Which of 14 crystals that contain aluminium comes to a minimum direct gap of 2.3 eV, give or take 0.1 eV? To find out, HLE17 calculations in VASP 6.6.1 are run for one candidate at a time. Before these calculations, each structure was relaxed with HSE06.

Already known for all of them, the mean atomic mass is shown in the following table.

| candidate | mean atomic mass (u) |
|---|---|
| AlCdSbSe (R3m) | 85.0 |
| AlInAs2 (P3m1) | 72.9 |
| AlGaCu2Se4 (I-4) | 67.5 |
| LaAlO3 (cubic perovskite) | 42.8 |
| Al2Au2SeS3 (C2) | 77.9 |
| AlCu2BS4 (I-4) | 36.6 |
| AlGaAu2Se4 (I-4) | 100.8 |
| AlN (wurtzite) | 20.5 |
| AlBAs2 (P3m1) | 46.9 |
| Sr2TaAlO6 (Fm-3m) | 47.9 |
| Sr2NbAlO6 (P4/mmm) | 39.1 |
| GaAlAs2 (P3m1) | 61.6 |
| Al2Ag2SeS3 (C2) | 55.6 |
| Al2Cu2SeS3 (C2) | 44.5 |

Earlier results for crystals that contain aluminium show that those with a higher mean atomic mass mostly have a smaller minimum direct gap, and this guides the choice of candidates.

1. The first candidate is Al2Cu2SeS3, with a calculated minimum direct gap of 2.6 eV.
2. The value is too high, which points to a higher mean atomic mass. The next choice, Sr2TaAlO6 at 47.9 u, yields 3.9 eV.
3. Contrary to the rule of thumb, Sr2TaAlO6 took the result further from the target, which shows that the mean atomic mass does not decide the matter alone. The search goes on. To bring the result down, a crystal with a higher mean atomic mass is needed, and Al2Au2SeS3, with a mean atomic mass of 77.9 u, gives 2.3 eV.

The value is close enough to the target of 2.3 eV, so the search ends with this crystal.